Task: among 12 palladium vacancies, find one with a defect formation energy of 1.39 eV ± 0.06 eV. Each candidate is calculated separately with r2SCAN in the unnamed plane-wave code. The outward shift of the neighbours of each candidate is known from earlier calculations:

\begin{tabular}{lrrr}
\hline
candidate & crystal structure & defect & mean outward shift of neighbours (Å) \\
\hline
PdPtSiGe & Pmc2\_1 & Pd vacancy, cell of 31 atoms & -0.1 \\
NbCuPd6 & P4/mmm & Pd vacancy (next to 4 Nb and 8 Pd), cell of 31 atoms & -0.1 \\
Pd5GeSn & P4/mmm & Pd vacancy (11-fold site), cell of 27 atoms & 0.0 \\
PdTe2 & CdI2 type & Pd vacancy, cell of 26 atoms & 0.3 \\
ScPd7As2 & I4/mmm & Pd vacancy (10-fold site), cell of 29 atoms & 0.0 \\
Pd5PtSi3 & Amm2 & Pd vacancy (site 1 of 3), cell of 35 atoms & -0.1 \\
Pd2Si & Pnma & Pd vacancy (4-fold site), cell of 23 atoms & -0.1 \\
Hf2Pd & antifluorite & Pd vacancy, cell of 23 atoms & -0.1 \\
Pd & fcc & Pd vacancy, cell of 26 atoms & 0.0 \\
PdPt3Si4 & Pm & Pd vacancy, cell of 31 atoms & -0.1 \\
MnPd2 & Pnma & Pd vacancy (site 2 of 2), cell of 23 atoms & 0.0 \\
TiPd5Si & P4/mmm & Pd vacancy (11-fold site), cell of 27 atoms & 0.0 \\
\hline
\end{tabular}

Earlier results for palladium vacancies show that those with a larger outward shift of the neighbours mostly have a lower defect formation energy. This guides the choice of candidates.

The Pd vacancy in NbCuPd6 comes first and gives 1.65 eV.

The result is above the target. We move to a larger outward shift of the neighbours and take the Pd vacancy in Pd5GeSn (0.0 Å), which gives 1.42 eV.

That is the crystal sought. Search complete after two runs.